**How the pressure controls the mean nearest-neighbour distance of InCuO2 (P6_3/mmc)**

We seek the pressure at which InCuO2 (P6_3/mmc) has a mean nearest-neighbour distance of 1.889 Å. A deviation of 0.001 Å is accepted. The mean nearest-neighbour distance is calculated with LDA, using SIESTA 5.4.2. The choice of setting is limited. A run can be made at 0, 2, 4 and 8 GPa only.

The first run, at 0 GPa, gives 1.896 Å.

So far the result is too high. It is known that pressure usually brings the atoms closer together. The search therefore moves to 4 GPa. The value there is 1.884 Å.

On a linear estimate, the target lies at about 2.3 GPa. The nearest setting we can use is 2 GPa. There the value is 1.890 Å.

That value falls within the tolerance, and the search stops here.